### Finding the pressure that gives LaAgO2 (R-3m) a chosen volume per atom

At which pressure does the volume per atom of LaAgO2 (R-3m) reach 18.50 Å³, within 0.08 Å³? Calculations with PBEsol in the unnamed code answer this. The choice is limited to 0, 2.5, 5 and 10 GPa, since these are the only settings at which runs can be made.

The search starts at 0 GPa, with a result of 18.94 Å³.

Here the value is too high, and pressure lowers the volume per atom. This points to 2.5 GPa as the next setting, which yields 18.50 Å³. Since this falls within the tolerance, the search is complete after two runs.